### Finding the biaxial strain in the (001) plane at which Zr3HfO8 (Amm2) reaches a target mean nearest-neighbour distance

Using r2SCAN in VASP 6.6.1, we search for the biaxial strain in the (001) plane at which the mean nearest-neighbour distance of Zr3HfO8 (Amm2) equals 2.049 Å within 0.002 Å. The available runs cover -3, -2, -1 and 0 %, and no other settings.

The first run, at 0 %, gives 2.068 Å. At this point the result is too high, and stretching a crystal usually moves its atoms apart. The search therefore continues with -1 %, which yields 2.058 Å. Fitting a straight line through the last two runs gives about -1.9 % for the target. The next run is therefore at -2 %, the nearest available setting, and gives 2.048 Å. We are within the tolerance now, so the search stops here after three runs.

The table below lists all the runs described above, in the order in which they were made.

\begin{tabular}{lr}
\hline
strain (\%) & mean nearest-neighbour distance (Å) \\
\hline
0 & 2.068 \\
-1 & 2.058 \\
-2 & 2.048 \\
\hline
\end{tabular}